## Screening of crystals of three elements for a target band gap

From 11 crystals of three elements, a crystal with a band gap of 1.330 eV, within 0.200 eV, was sought. Each candidate was calculated individually with PBE in GPAW. Structural relaxation had been carried out beforehand with PBEsol, and those structures were used without change.

The search was guided by the known mean atomic mass of each candidate, given in the table below.

```
candidate        mean atomic mass (u)
Si2SnO6 (C2/c)                   30.1
LiPF6 (R-3)                      19.0
ZrHfO4 (I4_1md)                  55.6
GeSnO4 (I4_1/a)                  42.6
AlGa7N8 (P-4m2)                  39.2
Sc2InN3 (Cmcm)                   41.1
KCu4O3 (P4/mmm)                  42.7
HfAuGe (I4/mmm)                 149.4
V2Ga3As3 (R32)                   67.0
Mg3B2O6 (Pnnm)                   17.3
Cd2SiO4 (Imma)                   45.3
```

Among crystals of three elements, earlier results showed that the band gap was mostly smaller where the mean atomic mass was higher, and candidates were chosen accordingly.

For V2Ga3As3, the first crystal calculated, the result was 0.000 eV. The result was too low, so a crystal with a lower mean atomic mass was chosen next: Cd2SiO4, with a mean atomic mass of 45.3 u. It gave 0.579 eV. As the last result was too low, the search moved to a lower mean atomic mass and took Si2SnO6 (30.1 u), giving 3.325 eV. A linear estimate from the two most recent results put the target near a mean atomic mass of 41.1 u. The closest remaining candidate was Sc2InN3, with 41.1 u, which yielded 1.371 eV. This crystal was therefore the one sought, and the search ended.